## Band gap search among crystals that contain potassium

Goal: a band gap of 1.83 eV, within 0.10 eV, among 11 crystals that contain potassium. Method LDA, program SIESTA, one crystal per run. Known values of formation energy from previous calculations, per candidate:

| candidate | structure | formation energy (eV/atom) |
|---|---|---|
| KLiTe | P4/nmm | -1.17 |
| K5Ba2Sb3 | I4/mmm | -0.69 |
| KCuAs | P6_3/mmc | -0.16 |
| K3LiNb4O12 | R3m | -3.03 |
| KInO2 | R-3m | -1.62 |
| KBi2 | cubic Laves | -0.34 |
| KTaO2 | P6_3/mmc | -2.61 |
| K2MgF4 | I4/mmm | -3.51 |
| KMgBi | P4/nmm | -0.57 |
| KNaNb2O6 | R3 | -3.01 |
| KNaTaNbO6 | Pmmm | -3.03 |

Earlier results for crystals that contain potassium show that a higher formation energy mostly goes with a smaller band gap. This guides the choice of candidates here. The first candidate, KInO2, gives 0.56 eV. To bring the result up, KTaO2 is calculated next, with a lower formation energy of -2.61 eV/atom. It gives 1.17 eV. This is too low, so the next candidate has a lower formation energy: K3LiNb4O12, with -3.03 eV/atom. It gives 1.90 eV. That meets the target of 1.83 eV, so this crystal is the one looked for. Stopped after three runs.